Films that contain silver: looking for a chosen electron affinity

Among 12 films that contain silver, we want one whose electron affinity comes to 5.073 eV, within 0.060 eV. Calculations run one candidate at a time with LDA in CP2K. Before these calculations, all structures were relaxed with PBEsol.

We already have the band gap for all candidates from earlier calculations. Here they are:

| candidate | crystal structure | film | band gap (eV) |
|---|---|---|---|
| ZrInAgTe3(010) | P2_1/m | 8.2 Å | 0.7 |
| CaAgSb(010) | Pnma | 9.1 Å | 0.3 |
| Ag2Te(010) | P2_1/c | 6.6 Å | 0.5 |
| NaSc2AgO4(010) | C2/m | 8.0 Å | 2.6 |
| InAgS2(11-20) | P3m1 | 8.2 Å | 0.8 |
| Cs2InAgF6(110) | Fm-3m | 6.4 Å | 2.3 |
| Ag2O(111) | Pn-3m | 5.4 Å | 0.7 |
| Ag5Br2Cl3(100) | Immm | 5.9 Å | 0.3 |
| Ag3SnP7(010) | P2_1/m | 16.5 Å | 0.2 |
| AgHF2(11-20) | R-3m | 5.5 Å | 1.7 |
| AgAsPI(110) | Pmm2 | 5.5 Å | 0.3 |
| AlAgO2(11-20) | R-3m | 5.8 Å | 1.5 |

For films that contain silver, earlier calculations suggest that the band gap and the electron affinity tend to move in opposite directions: a larger band gap mostly means a smaller electron affinity. That guides which candidate to try.

1. We start with AlAgO2(11-20), which gives an electron affinity of 4.162 eV.
2. That is too low, so a crystal with a smaller band gap is next: Ag2Te(010), whose band gap is 0.5 eV. It gives 4.531 eV.
3. Below the target. CaAgSb(010) has a smaller band gap, 0.3 eV, and gives 3.651 eV.
4. The step to CaAgSb(010) went against expectations and away from the target. The band gap alone does not decide the outcome, and we continue from here. To raise the result, we choose Ag3SnP7(010), whose band gap of 0.2 eV is smaller. The calculation gives 5.066 eV.

So this is the one, and no further candidates need checking.